I am looking for a crystal among 10 films with (11-20) faces whose electron affinity is 3.9 eV, give or take 0.1 eV. Each candidate is calculated separately with PBEsol in SIESTA 5.4.2. I did not relax the structures in this step. They had been relaxed with r2SCAN beforehand.

From earlier calculations I already have the band gap of every candidate. They are listed here.

```
candidate,crystal structure,film,band gap (eV)
Tl3AsSe3(11-20),R3m,14.7 Å,1.1
LaLuO3(11-20),P3m1,3.7 Å,3.3
NaBiO3(11-20),R-3,11.2 Å,0.8
Cs4CdAsP(11-20),R3m,15.5 Å,0.5
ScInN2(11-20),P3m1,3.6 Å,1.7
MgPbSeS(11-20),P-6m2,5.9 Å,0.6
KMgNiIO6(11-20),P312,10.4 Å,0.3
GaInAsN(11-20),P3m1,5.6 Å,0.5
Sn3TeSeS(11-20),P3m1,6.4 Å,0.6
Al2SbP(11-20),P3m1,10.2 Å,1.0
```

Earlier results for films with (11-20) faces show that those with a larger band gap mostly have a smaller electron affinity. This relation guides the choice among the candidates.

The first candidate is LaLuO3(11-20), with an electron affinity of 1.1 eV. Since the result is below the target, I picked a crystal with a smaller band gap: ScInN2(11-20), at 1.7 eV. It gives 2.5 eV. The value lies below the target, which points to a smaller band gap. The next candidate is NaBiO3(11-20), with 0.8 eV, and it yields 5.8 eV. Linear estimate from the last two results: a band gap of about 1.3 eV. Nearest remaining candidate: Tl3AsSe3(11-20), with 1.1 eV. Result: 3.4 eV. A straight line through the last two results puts the target at a band gap of about 1.0 eV. Of the remaining candidates, Al2SbP(11-20) comes nearest (1.0 eV), and it gives 3.8 eV. The result meets the target value 3.9 eV, so this is the crystal I was looking for.